Which of 13 films that contain cadmium had an electron affinity of 4.032 eV, within 0.050 eV? To find out, we calculated the electron affinity of one candidate at a time, using PBE in VASP. All structures had been relaxed with PBEsol before we ran the calculations described here. We began by looking up the band gap of each candidate, which earlier calculations had already provided. These values are collected here.

```
candidate,crystal structure,film,band gap (eV)
MgZnCdTe3(10-10),P6_3mc,11.6 Å,1.6
Cd2TeSe(11-20),R3m,8.9 Å,1.4
CdHgTeSe(11-20),–,"9 Å, Se at the surface",0.8
Cd2SeS(11-20),P3m1,4.2 Å,2.3
NaLaCd4P4(100),P2/m,7.0 Å,1.1
CdSiN2(11-20),R3m,7.8 Å,0.5
Zn2Cd2Te3Se(11-20),–,"9 Å, Se at the surface",1.5
ZnCdTeSe(11-20),P3m1,4.3 Å,2.4
MgZn2CdS4(11-20),P3m1,9.8 Å,2.4
CdPbTe2(11-20),R-3m,4.4 Å,1.0
ZnCdHgTe3(010),Imm2,6.7 Å,1.2
CdHg2S3(11-20),P3m1,6.2 Å,1.2
CdS(110),zinc blende,6.2 Å,1.8
```

Our choice was guided by earlier results for films that contain cadmium. In those, a larger band gap had mostly come with a smaller electron affinity. Our first calculation was for ZnCdTeSe(11-20), which gave 3.312 eV. The last value was too low, so we looked for a smaller band gap. With 1.4 eV, Cd2TeSe(11-20) fit, and it gave 4.037 eV. This was the crystal we had been looking for, so the search stopped here.